For KTaO3 (cubic perovskite), the lattice parameter a is to reach 3.93 Å, within 0.01 Å. The pressure needed for this is found with LAK calculations in VASP 6.6.1. Runs are available only at 0, 5, 10, 15 and 20 GPa.

The search starts at 20 GPa. This gives 3.91 Å. So far the value is too low. It is known that pressure usually shortens the lattice parameters. The search therefore moves to 15 GPa, which gives 3.93 Å. The result is close enough to the target. The search took two runs.